## Finding the pressure that gives AlIn6Sb4P3 (R3m) a target density

We ask at which pressure the density of AlIn6Sb4P3 (R3m) reaches 5.30 g/cm³, within 0.01 g/cm³. We answer this with PBEsol calculations in VASP. Calculations are available only at 0, 0.5, 1 and 1.5 GPa.

We start at 0 GPa. This gives 5.16 g/cm³. The current result is too low. It is known that pressure raises the density. This points to 1 GPa, which yields 5.26 g/cm³. A linear estimate from the last two runs points to about 1.40 GPa. We run the closest available setting, 1.5 GPa. This yields 5.30 g/cm³. The search is complete after three runs, as this result lies within the tolerance.